Which of 15 crystals of space group I-4m2 has a minimum direct gap of 1.372 eV, within 0.200 eV? We calculate the minimum direct gap for one candidate at a time with HSE06 in VASP. All structures used here had first been relaxed with PBEsol. For every candidate we already know the mean atomic mass, given in the following table.

```
candidate   mean atomic mass (u)
MgZn2O3                       34
RbMg2AsSe                     58
TiSi2SnO8                     29
Al3As2P                       44
Al2GaAsP2                     43
HfSi2SnO8                     40
HfSiO4                        45
In3SbAs2                     103
Ga2InP3                       58
GaIn2N3                       57
ZrSi2SnO8                     33
B3Sb2As                       58
Be2Hg3Se4S                    97
ZnHg2SeS2                    102
Hg5SeS4                      121
```

Within crystals of space group I-4m2, earlier results show the mean atomic masses and minimum direct gaps mostly moving in opposite directions, with a higher mean atomic mass usually meaning a smaller minimum direct gap. This is what guides our choice.

We start with Al3As2P, which gives 2.536 eV.

That is too high, so next comes a crystal with a higher mean atomic mass: RbMg2AsSe, whose mean atomic mass is 58 u. It gives 1.421 eV.

This crystal meets the target of 1.372 eV within the tolerance, which ends the search after two runs.